Target: a band gap of 1.965 eV (within 0.090 eV) among 11 crystals that contain lead. Candidates are calculated one at a time with PBE using Quantum ESPRESSO.

The table lists the volume per atom of every candidate, taken from earlier calculations.

```
candidate    structure  volume per atom (Å³)
ScTaPb2O6       P4/mmm                  13.7
Pb5Te2SeS2        I4mm                  31.8
LaNbPb2O6         Pmm2                  18.3
Si3Pb3N8          R-3m                  11.9
MgPb2SeS2         P3m1                  25.0
Si3Sn2Pb3         P3m1                  32.0
Ca2SnPb3Sb2      P-4m2                  29.2
GePbSeS         P4/mmm                  25.5
SnPb4SeS4         I4mm                  27.5
AlPbH2O2F3         P-1                  11.5
Hg3Pb5Se4S4        R3m                  34.2
```

Among crystals that contain lead, a larger volume per atom has mostly gone with a smaller band gap in earlier results. The choice of the next candidate relies on this, within crystals that contain lead only. First candidate: MgPb2SeS2, giving 0.580 eV. Too low: the search moves to a smaller volume per atom, choosing LaNbPb2O6 (18.3 Å³). The result is 1.995 eV. This crystal is the one sought, and the search ends after two runs.